We search 13 crystals of three elements for one with a minimum direct gap of 2.324 eV, within 0.090 eV, computing candidates one by one with SCAN0 in VASP. Geometries were relaxed with HSE06 before the runs reported here. The table below lists the mean atomic mass of each candidate, which is already known.

| candidate | mean atomic mass (u) |
|---|---|
| Ag2GeS3 (Cmc2_1) | 64.09 |
| AgGaS2 (I-42d) | 60.43 |
| Zn3HgSe4 (Cm) | 89.08 |
| KGaS2 (I-42d) | 43.24 |
| NaGaS2 (I-42d) | 39.21 |
| LuYN2 (P-3m1) | 72.97 |
| GaAuS2 (I-42d) | 82.70 |
| BaNiO2 (Cmcm) | 57.01 |
| ZrSnS4 (P-4m2) | 56.36 |
| MgZn3Se4 (Cm) | 67.04 |
| GaCuS2 (I-42d) | 49.35 |
| NiPbO2 (Cmcm) | 74.47 |
| Zn3CdSe4 (Cm) | 78.05 |

Among crystals of three elements, a higher mean atomic mass has mostly gone with a smaller minimum direct gap in earlier results, and the search uses this as a guide. Starting from GaCuS2, the calculated minimum direct gap is 3.075 eV. The value lies above the target. Next is AgGaS2, whose mean atomic mass of 60.43 u is higher, and it gives 3.148 eV. This run on AgGaS2 went the wrong way, showing that mean atomic mass is not the only factor. We continue the search. With the result too high, we turn to LuYN2, which has a higher mean atomic mass (72.97 u). Result: 2.558 eV. A linear estimate based on the last two results gives a mean atomic mass of about 77.94 u. Of the remaining crystals, Zn3CdSe4 is closest at 78.05 u, and its result is 2.946 eV. With Zn3CdSe4, the value moved away from the target despite the rule of thumb. Since mean atomic mass does not settle it alone, the search continues. With the result too high, we turn to Zn3HgSe4, which has a higher mean atomic mass (89.08 u). Result: 2.334 eV. With this result, the crystal that was looked for is found after five runs.